### Films with (001) faces that contain nickel with a chosen density of states near the Fermi level

We search 13 films with (001) faces that contain nickel for a density of states near the Fermi level of 0.987 states/eV per atom, within 0.040 states/eV per atom. The calculations use PBEsol in the unnamed plane-wave code. One candidate is done at a time.

From earlier calculations, the mean nearest-neighbour distance is known for every candidate. It is listed below.

| candidate | crystal structure | film | mean nearest-neighbour distance (Å) |
|---|---|---|---|
| FeNi2Ru(001) | – | 9 Å, Ru at the surface | 2.47 |
| Al2CoNi(001) | P2_1 | 4.6 Å | 2.31 |
| NiPdGe(001) | P4/nmm | 18.6 Å | 2.41 |
| Ni2PdSi3(001) | – | 8 Å, Pd at the surface | 2.28 |
| Fe2Ni(001) | I4/mmm | 5.5 Å | 2.44 |
| Co2NiRuSi4(001) | – | 9 Å, Ni at the surface | 2.30 |
| NiB(001) | Cmcm | 8.9 Å | 1.93 |
| FeNi(001) | Pmma | 12.9 Å | 2.44 |
| NiPt3(001) | C2/c | 6.6 Å | 2.63 |
| CoNiSi2(001) | P2_1 | 4.4 Å | 2.27 |
| Co2Ni2CuPt(001) | – | 10 Å, Cu at the surface | 2.48 |
| NiGe(001) | – | 12 Å, Ge at the surface | 2.33 |
| CoNiSiGe(001) | P2_1/m | 11.7 Å | 2.27 |

Earlier data on films with (001) faces that contain nickel help here. Those with a larger mean nearest-neighbour distance tend to have a higher density of states near the Fermi level. So the mean nearest-neighbour distance points to the next candidate.

1. Co2NiRuSi4(001) is calculated first. It gives 0.689 states/eV per atom.
2. Since the result is too low, the next candidate has a larger mean nearest-neighbour distance. This is NiPdGe(001), with 2.41 Å. Its result: 0.176 states/eV per atom.
3. For NiPdGe(001) the value went the wrong way. The rule of thumb failed here. The mean nearest-neighbour distance is not the only factor. The search continues. Since the result is too low, the next candidate has a larger mean nearest-neighbour distance. This is Co2Ni2CuPt(001), with 2.48 Å. Its result: 1.131 states/eV per atom.
4. Draw a straight line through the last two results. The target falls at a mean nearest-neighbour distance of roughly 2.47 Å. Next: FeNi2Ru(001), with 2.47 Å. It gives 1.288 states/eV per atom.
5. FeNi2Ru(001) breaks the rule of thumb. Its result lies further from the target. Other factors besides the mean nearest-neighbour distance matter. The search continues. Since the result is too high, the next candidate has a smaller mean nearest-neighbour distance. This is Fe2Ni(001), with 2.44 Å. Its result: 0.965 states/eV per atom.

The result is within the tolerance. The search ends with this crystal.